### Setting biaxial strain in its plane to reach a chosen mean nearest-neighbour distance in VCl3 (single layer)

The aim is to find the biaxial strain in its plane at which VCl3 (single layer) attains a mean nearest-neighbour distance of 2.3924 Å (tolerance 0.0008 Å). Calculations with SevenNet-0 in SevenNet 0.13.0 are used to answer this. Only the settings -1.2, 0, +1.2 and +2.4 % are accessible to the calculations.

The run at -1.2 % returns 2.3752 Å. At this stage the result is too low. It is known that stretching a crystal usually moves its atoms apart. The search therefore moves to 0 %, where the value is 2.3808 Å. From the last two runs, a linear estimate puts the target at approximately +2.5 %. The nearest setting that can be used is +2.4 %, which gives 2.3920 Å. This meets the target within the tolerance. The search concludes after three runs.

The table below lists all runs described above, in the order in which they were carried out.

```
strain (%)	mean nearest-neighbour distance (Å)
-1.2	2.3752
0	2.3808
2.4	2.3920
```